We search 14 crystals of space group P4/mmm for a density of 7.2 g/cm³, allowing 0.4 g/cm³. The candidates are calculated one after another with PBE, using VASP 6.6.1.

We already know the mean atomic mass of each candidate. The values are these:

```
candidate  mean atomic mass (u)
LiSnF3                    36.53
ScSiS4                    33.55
Be2S                      16.69
Al4CoNi3                  42.87
Ti3Ta5                   131.04
LiNb                      49.92
LaBe2                     52.31
Y2TaN3                    66.80
NbC2                      38.98
LiAl4O                    21.81
Pd4Pt                    124.15
AgBi                     158.43
RbNa2                     43.82
LuGe3O                    81.77
```

The choice is guided by earlier results for crystals of space group P4/mmm, in which a higher mean atomic mass mostly comes with a higher density.

We begin with LaBe2. Its density comes out as 2.6 g/cm³.

The result is below the target. We therefore turn to a crystal with a higher mean atomic mass, namely Pd4Pt (124.15 u), and obtain 8.6 g/cm³.

This is too high, so the next candidate should have a lower mean atomic mass: LuGe3O, with 81.77 u. It gives 7.2 g/cm³.

The search is therefore complete after three runs, and this crystal is the answer.